## Screening crystals of space group Pm for a target volume per atom

The aim is to find which of 12 crystals of space group Pm has a volume per atom of 13.624 Å³, within 0.700 Å³. The volume per atom is calculated with PBEsol in VASP, one candidate at a time. Known values of the mean atomic mass for the candidates:

| candidate | mean atomic mass (u) |
|---|---|
| AlGaO3 | 29 |
| Pb6Te2Se3S | 147 |
| Cd5TeSe3S | 96 |
| TaW3Mo2B2P2 | 101 |
| Ti4AlSi3 | 38 |
| Zr4GeSb7 | 107 |
| In5Cu3 | 96 |
| Be2Si2AsP3 | 30 |
| PdPt3Si2Ge2 | 112 |
| InAg | 111 |
| Sc2ZnSnN4 | 41 |
| Mg2GeSnO6 | 34 |

Earlier results for crystals of space group Pm show that those with a higher mean atomic mass mostly have a larger volume per atom, which guides the choice.

1. The volume per atom of Mg2GeSnO6, the first candidate, comes out as 11.343 Å³.
2. This is too low, so a crystal with a higher mean atomic mass is next: Sc2ZnSnN4, at 41 u. It gives 13.803 Å³.

This is within tolerance of the target, 13.624 Å³, so this crystal is the one sought. The search took two runs.